Among 10 crystals that contain titanium, we search for a formation energy of −0.73 eV/atom, with a tolerance of 0.07 eV/atom. The formation energy is calculated for one candidate after another, with LDA in VASP.

For each candidate, the mean nearest-neighbour distance is already known from earlier calculations. The table shows these values.

```
candidate	mean nearest-neighbour distance (Å)
TiAgIr2 (P4/mmm)	2.7085
TiFe8W2Mo (P3m1)	2.3906
TiTaCu2 (P4/mmm)	2.5823
Ti3Pb (P6_3/mmc)	2.8434
TiNbC2 (P4/mmm)	2.1722
TiTaNbAl9 (Cm)	2.6715
Ti3Nb2N5 (R-3m)	2.1085
Ti3MoC4 (I4/mmm)	2.1259
Zr2HfTiSi4 (Pmm2)	2.6463
TiIn2NiO6 (P-6m2)	1.9374
```

Earlier results for crystals that contain titanium show a trend. Those with a larger mean nearest-neighbour distance mostly have a higher formation energy. I used this to choose the next candidate. The search begins with TiTaNbAl9. Its formation energy is −0.40 eV/atom. Since the result is too high, we look for a smaller mean nearest-neighbour distance. TiTaCu2 has 2.5823 Å. Its result is 0.06 eV/atom. The result for TiTaCu2 moved away from the target. This goes against the rule of thumb. So mean nearest-neighbour distance is not all that counts. We continue the search. Since the result is too high, we look for a smaller mean nearest-neighbour distance. TiNbC2 has 2.1722 Å. Its result is −0.76 eV/atom. The value is close enough to −0.73 eV/atom. This crystal is the answer.